Among 13 crystals of space group P4/nbm, the task is to find one with a formation energy of -1.8781 eV/atom, within 0.0900 eV/atom. The formation energy is calculated with PBEsol in the unnamed plane-wave code, one candidate at a time. Previous calculations provide the volume per atom for all candidates, summarised here.

\begin{tabular}{lr}
\hline
candidate & volume per atom (Å³) \\
\hline
BiVO4 & 12.470 \\
ZrSiO4 & 9.664 \\
LaAl2BiO6 & 10.732 \\
NiPdB & 10.073 \\
SrAlGaSe4 & 25.963 \\
CsErSe4 & 28.181 \\
YTaO4 & 11.907 \\
ZrGeO4 & 10.255 \\
CsErS4 & 24.285 \\
LaLuAl2O6 & 10.329 \\
VSbO4 & 11.707 \\
SrAlGaS4 & 22.899 \\
LaTiAl2O6 & 10.051 \\
\hline
\end{tabular}

Among crystals of space group P4/nbm, a larger volume per atom has mostly gone together with a higher formation energy in earlier results, and the search uses this to choose the next candidate.

The first candidate is SrAlGaSe4, and its formation energy comes out at -1.1478 eV/atom.

The result is above the target. We therefore move to a crystal with a smaller volume per atom, namely SrAlGaS4 (22.899 Å³), which gives -1.3424 eV/atom.

A linear estimate from the last two results places the target near a volume per atom of 14.464 Å³. The closest remaining candidate is BiVO4 (12.470 Å³), which gives -1.9644 eV/atom.

This is the crystal the search was looking for.